The search concerns Ba2ScNbO6 (P4/mmm): which biaxial strain in the (001) plane gives a density of 6.062 g/cm³, within 0.010 g/cm³? It is carried out with LDA in VASP. No settings other than -1.6, -0.8, 0, +0.8 and +1.6 % are available for runs.

First, +0.8 % is tried, giving 6.140 g/cm³. So far the result is too high. It is known that stretching a crystal usually lowers its density. The next setting was therefore +1.6 %, which gave 6.069 g/cm³. This is within the tolerance of the target, and the search ends.